This entry documents a search among 9 crystals of space group R3 for a band gap of 3.413 eV (tolerance 0.100 eV), evaluating candidates individually with PBEsol+D3(BJ) in GPAW. The crystal structures were relaxed beforehand with PBE. The mean atomic mass of each candidate is already known and is listed below.

| candidate | mean atomic mass (u) |
|---|---|
| Ba3Mg2CdB3O9F3 | 38.40 |
| MgZnGe2O6 | 33.09 |
| AlIn3O6 | 46.74 |
| AlGaIn2Se6 | 80.02 |
| ZnCuSn2O6 | 46.23 |
| MgZnSiGeO6 | 28.64 |
| Ba3CaMg2B3O9F3 | 34.96 |
| Ge3Sn3N8 | 49.01 |
| ZnCuPb2O6 | 63.93 |

The choice of candidate is guided by earlier results for crystals of space group R3: where the mean atomic mass is higher, the band gap is mostly smaller.

Ge3Sn3N8 is taken first. Its band gap comes out as 0.432 eV. Since the result is below target, MgZnSiGeO6 is chosen for its lower mean atomic mass of 28.64 u. It gives 3.396 eV. This value lies within the tolerance, which identifies the crystal sought. The search stops after two runs.